### Screening crystals that contain manganese by mean nearest-neighbour distance

One at a time, 12 crystals that contain manganese are calculated with PET-OMat-S in UPET until one reaches a mean nearest-neighbour distance of 2.6043 Å, within 0.0300 Å. The mean atomic mass is already known for every candidate:

| candidate | structure | mean atomic mass (u) |
|---|---|---|
| MnAgPtGe | F-43m | 107.63 |
| RbKMn2F6 | Fm-3m | 34.84 |
| La2MnFeO6 | Fm-3m | 48.46 |
| MnTe | rock salt | 91.27 |
| Mn3WAs2P2 | Pm | 70.06 |
| MnCrP8 | C2 | 35.47 |
| Mn2NiAuBi2 | R3m | 130.58 |
| MnSnS2 | C2/m | 59.44 |
| MnZn2Au | P4/mmm | 95.67 |
| MnIn4Au | I422 | 118.53 |
| Mn4BC | P4/mcc | 40.43 |
| LaMnTlMoO6 | F-43m | 59.02 |

In earlier results for crystals that contain manganese, those with a higher mean atomic mass mostly have a larger mean nearest-neighbour distance. The choice of candidate follows this trend.

First calculated is MnSnS2: 2.6936 Å.

Above the target. Next is La2MnFeO6, whose mean atomic mass is lower at 48.46 u, giving 2.1215 Å.

The last two results, joined by a straight line, place the target at a mean atomic mass of about 57.73 u. LaMnTlMoO6, at 59.02 u, is nearest and gives 2.1386 Å.

The search closes here. From the results and the rule used to pick candidates, the wanted mean atomic mass lies between 59.02 u and 59.44 u, and none of the untried crystals has a value in that range. Closest so far: MnSnS2, with 2.6936 Å.